Selecting from crystals that contain gallium by their band gaps

Which of 10 crystals that contain gallium has a band gap of 1.06 eV, within 0.09 eV? To answer this, LDA calculations are run in Quantum ESPRESSO 7.5 on one candidate after another. Earlier calculations give the formation energy for each candidate, as shown in the following table.

| candidate | structure | formation energy (eV/atom) |
|---|---|---|
| RbGaCuP2 | P-4m2 | -0.1990 |
| Al2GaAs3 | I-4m2 | -0.4145 |
| ScGa2N3 | P3m1 | -1.1037 |
| Ga4Sb2AsN | R3m | 0.0171 |
| AlGa2InO6 | R3 | -2.4047 |
| GaCuO2 | P3m1 | -1.2625 |
| Ga2BP3 | P3m1 | -0.2022 |
| AlGaSb4P3N3 | P3m1 | 0.1327 |
| GaIn2AsP2 | P-3m1 | -0.0389 |
| Ga2AsP | F-43m | -0.3522 |

For crystals that contain gallium, it is known from earlier results that the formation energy and the band gap mostly move in opposite directions: those with a higher formation energy tend to have a smaller band gap. This served as a guide in choosing. For Al2GaAs3, the first candidate, the band gap is 1.22 eV. This is too high, so a crystal with a higher formation energy is tried next: Ga2AsP, whose formation energy is -0.3522 eV/atom. It gives 1.01 eV. The result agrees with the target of 1.06 eV within the tolerance, and the search among the crystals ends here.